# Tuning the strain normal to the plane of Cu2AgAu (Pmm2) through the biaxial strain in the (001) plane

The question was which biaxial strain in the (001) plane brings the strain normal to the plane of Cu2AgAu (Pmm2) to -1.118 %, give or take 0.100 %. I answered it with PBEsol runs in VASP. We can only run it at -1, -0.5, +0.5 and +1 %.

First I tried +0.5 %. The result was -0.543 %.

We are too high at this point. It is known that a crystal that is stretched in a plane usually gets thinner across it. That points to +1 %, which gives -1.060 %. This lies within the tolerance of the target. The search took two runs.